MgTi2O5 (Cmcm): solving for the biaxial strain in the (100) plane at a given in-plane stress

Find the biaxial strain in the (100) plane for which the in-plane stress of MgTi2O5 (Cmcm) is 2.7 GPa, to within 0.5 GPa. The in-plane stress comes from PET-OMAD-S calculations in UPET 0.3.1. The available settings are -2, -1, +1 and +2 %. There are no runs at any other setting.

The first calculation, at -1 %, yields -2.8 GPa.

The value so far is too low. Since more stretching needs more tensile stress, the next setting to try is +1 %, on the side that this points to. It gives 2.5 GPa.

That meets the target of 2.7 GPa within the tolerance, which ends the search.